At which biaxial strain in the (100) plane does the volume per atom of Ti3GeO8 (Cm) reach 11.33 Å³, within 0.02 Å³? Calculations with PBEsol in VASP answer this. The available settings are -3, -1.5, 0, +1.5 and +3 %, and no other values can be run.

The search begins with a run at 0 %, which gives 11.21 Å³.

The value so far is too low. Since stretching a crystal usually gives it more volume, the next setting to try is +1.5 %, which gives 11.34 Å³.

This meets the target of 11.33 Å³ within the tolerance, and the search ends.